## Finding a crystal with a target minimum direct gap among crystals that contain carbon

This search targets a minimum direct gap of 1.586 eV (within 0.100 eV) among 14 crystals that contain carbon. I calculate candidates one by one with r2SCAN in GPAW 26.7.0. All structures were relaxed with PBE prior to the calculations reported here. The mean atomic mass is already known for every candidate and is listed below.

```
candidate  structure  mean atomic mass (u)
SiC           P6_3mc                    20
Rb2PtC2        P-3m1                    78
TiSiC2          P3m1                    25
Si4GeC5         P3m1                    25
VAlC2            R3m                    25
SnCO4             C2                    32
SiC             R-3m                    20
Cs2PtC2        P-3m1                    97
SnC         wurtzite                    65
SiC         wurtzite                    20
SnCO4            I-4                    32
Si5GeC6         P31m                    24
BaB2C6          Amm2                    26
Zr3Si5C8        P3m1                    32
```

I guide the selection by a trend seen in earlier results for crystals that contain carbon: a higher mean atomic mass mostly comes with a smaller minimum direct gap.

1. BaB2C6 is calculated first and gives 0.771 eV.
2. The value lies below the target, so I select SiC (P6_3mc), with a lower mean atomic mass of 20 u. I find 3.800 eV.
3. A linear estimate from the last two points gives a mean atomic mass of about 24 u. I therefore calculate Si5GeC6, with 24 u the closest remaining, and get 2.753 eV.
4. The result exceeds the target. I therefore choose TiSiC2, whose mean atomic mass is higher at 25 u, and obtain 1.657 eV.

This crystal matches the target of 1.586 eV within the tolerance, so it is the one I was looking for. The search took four runs.